# Finding the strain along [0001] under uniaxial stress at which LaLuO3 (P3m1) reaches a target minimum direct gap

The minimum direct gap of LaLuO3 (P3m1) depends on the strain along [0001] under uniaxial stress. Using HSE06@PBE in GPAW, we search for the setting that brings it to 6.14 eV, within 0.01 eV. Structural relaxation was carried out beforehand, with PBE. Calculations can be carried out only at the following settings: -1.6, -0.8, 0, +0.8 and +1.6 %.

The run at 0 % serves as a starting point and gives 6.07 eV. The value is below the target, and one run alone does not indicate the direction of change. A second run at +0.8 % gives 6.05 eV.

The value moved away from the target. The search therefore turns to −1.6 %, on the other side, which gives 6.15 eV. Since this is within the tolerance, the search is complete.